Target: a shear modulus of 13.1 GPa, within 3.0 GPa, from a pool of 13 crystals that contain lithium. Each run covers one candidate, using SevenNet-0 in SevenNet.

Below, each candidate is listed with its volume per atom from earlier calculations.

```json
[
  {"candidate": "Li8SeS3O16", "structure": "P1", "volume per atom (Å³)": 12.7},
  {"candidate": "LiMn2Se4", "structure": "spinel", "volume per atom (Å³)": 21.5},
  {"candidate": "Li2NbAsO6", "structure": "R3", "volume per atom (Å³)": 10.9},
  {"candidate": "LiScTe2", "structure": "R3m", "volume per atom (Å³)": 34.1},
  {"candidate": "NaLiSc2O4", "structure": "C2/m", "volume per atom (Å³)": 11.3},
  {"candidate": "Li2NbVO6", "structure": "R-3", "volume per atom (Å³)": 10.3},
  {"candidate": "Li2SeC2SN2", "structure": "P1", "volume per atom (Å³)": 22.8},
  {"candidate": "Na5LiF6", "structure": "P-3m1", "volume per atom (Å³)": 12.2},
  {"candidate": "Li2MgAg", "structure": "P4/mmm", "volume per atom (Å³)": 18.1},
  {"candidate": "LiAlSiGeO6", "structure": "C2", "volume per atom (Å³)": 10.5},
  {"candidate": "LiNiO2", "structure": "P4/mmm", "volume per atom (Å³)": 8.5},
  {"candidate": "RbLiTa2O6", "structure": "Pmm2", "volume per atom (Å³)": 13.2},
  {"candidate": "LiMg2Co3O8", "structure": "R3m", "volume per atom (Å³)": 10.0}
]
```

Guiding the search is a trend seen earlier in crystals that contain lithium, whose members with a larger volume per atom mostly show a lower shear modulus.

The first candidate is Li2NbVO6, with a shear modulus of 71.8 GPa. Above target, so we choose a larger volume per atom. Li2SeC2SN2 (22.8 Å³) gives 3.5 GPa. The linear estimate from the last two results is a volume per atom of about 21.0 Å³. LiMn2Se4, with 21.5 Å³, is nearest among those left and gives 11.3 GPa. The search is therefore over: this crystal meets 13.1 GPa.